Which biaxial strain in the (100) plane gives WMo (Cmmm) the maximum zone-centre phonon frequency without LO shift we want

This search looks for the biaxial strain in the (100) plane that gives WMo (Cmmm) a maximum zone-centre phonon frequency without LO shift of 237.25 cm⁻¹, within 2.00 cm⁻¹. All runs use PBEsol in VASP. Runs can only be done at the following settings: 0, +0.8, +1.6 and +2.4 %.

The first run, at 0 %, gives 252.44 cm⁻¹. With the first run at one end of the range and its value too high, the remaining choices all lie on one side. Running +0.8 % gives 242.77 cm⁻¹.

From a straight line through the last two points, the target should be at roughly +1.26 %. At +1.6 %, the nearest setting, we get 233.03 cm⁻¹. Between the neighbouring settings +0.8 % and +1.6 %, the result passes 237.25 cm⁻¹, but neither run is close enough to count. The best we have is +1.6 %, with 233.03 cm⁻¹. If the result changed linearly between the two, the target would be reached at about +1.25 %.

Every run from the steps above, in order:

```
strain (%),"max. phonon at Γ, no LO shift (cm⁻¹)"
0,252.44
0.8,242.77
1.6,233.03
```